Candidates come from a set of 9 crystals of space group P3m1, and rSCAN calculations in VASP give the effective electron mass of each in turn until one reaches 0.964 mₑ, within 0.030 mₑ. The crystal structures come from a prior relaxation with PBE. The following table lists the minimum direct gap for each candidate, taken from earlier calculations.

<table>
<tr><th>candidate</th><th>minimum direct gap (eV)</th></tr>
<tr><td>Mg2Zn3CdO6</td><td>1.72</td></tr>
<tr><td>YScO3</td><td>4.36</td></tr>
<tr><td>Al2Ga3InN6</td><td>1.25</td></tr>
<tr><td>ScAlO3</td><td>3.93</td></tr>
<tr><td>ScBiO3</td><td>1.67</td></tr>
<tr><td>LaScO3</td><td>4.05</td></tr>
<tr><td>BaSr2Ti2SnO9</td><td>2.88</td></tr>
<tr><td>Ge2SnTe2Se</td><td>0.66</td></tr>
<tr><td>GaInN2</td><td>0.54</td></tr>
</table>

Among crystals of space group P3m1, a larger minimum direct gap mostly goes with a larger effective electron mass, according to earlier results. The search uses this to choose among the candidates.

The first candidate is GaInN2, with an effective electron mass of 0.072 mₑ. Too low, so we turn to ScAlO3, whose minimum direct gap of 3.93 eV is larger. It gives 0.472 mₑ. Since the value is too low, the next choice is YScO3, with a larger minimum direct gap of 4.36 eV. The calculation returns 0.977 mₑ. The search therefore ends with this crystal as the one sought.